Suppose we need an effective electron mass of 0.53 mₑ, within 0.02 mₑ, and have 11 crystals of four elements to choose from. Using PBEsol in VASP, we calculate the effective electron mass of one candidate after another. We start from the minimum direct gap values of the candidates, which come from earlier calculations:

```
candidate   structure  minimum direct gap (eV)
Cd2SiGeN4        P2_1                     1.73
LaTaPb2O6        C2/m                     1.88
Ga5InAs3P3         Cm                     0.65
Mg2Zn3Se4S        R3m                     1.60
B5SbAs2P2        Imm2                     0.31
Ca3BPO3      P6_3/mmc                     2.46
Ca3HfGeO7        I4mm                     3.34
SiGeSnO6           P1                     3.05
ScZnGaO4         Imma                     2.69
AlInC3N6          R3c                     2.35
Sc2In2BN5          Cm                     0.74
```

Earlier results for crystals of four elements show that those with a larger minimum direct gap mostly have a larger effective electron mass. We use this to guide the choice.

We start with ScZnGaO4. Its effective electron mass comes out as 0.28 mₑ.

Too low. We pick a crystal with a larger minimum direct gap, Ca3HfGeO7 (3.34 eV), and get 0.53 mₑ.

This is the crystal we were looking for.